This example shows how to search for the pressure that brings the lattice parameter c of PdPt3Si2Ge2 (Pm) to 6.0099 Å, within 0.0050 Å. Each run is an LDA calculation in GPAW. Runs are possible at 0, 2, 4 and 8 GPa, and at no other settings in between or beyond these.

We begin at 0 GPa, which gives 6.0231 Å. So far the value is too high. Since pressure usually shortens the lattice parameters, the next setting to try is 2 GPa, which gives 6.0005 Å. No setting meets the tolerance. The target of 6.0099 Å falls between the results for 0 GPa and 2 GPa, which are next to each other in the list of settings. Of these, 2 GPa comes closest, giving 6.0005 Å. Drawing a straight line between the two results suggests the target would be reached at roughly 1.2 GPa.